We want to find the number of layers at which PtSeS (P-3m1) has a minimum direct gap of 1.186 eV, give or take 0.040 eV. To do so, we run calculations with optB88-vdW in CP2K 2026.2. It helps to keep in mind that the calculations cover just 1, 2, 3 and 4 layers, and nothing beyond these settings.

At 1 layer, the starting point, the result is 1.620 eV. The first run already used a setting at one end of the available range, and its result came out too high. That leaves only settings on one side to try, so the next run uses 2 layers. It gives 1.179 eV. This is close enough to the target of 1.186 eV, so the search stops after two runs.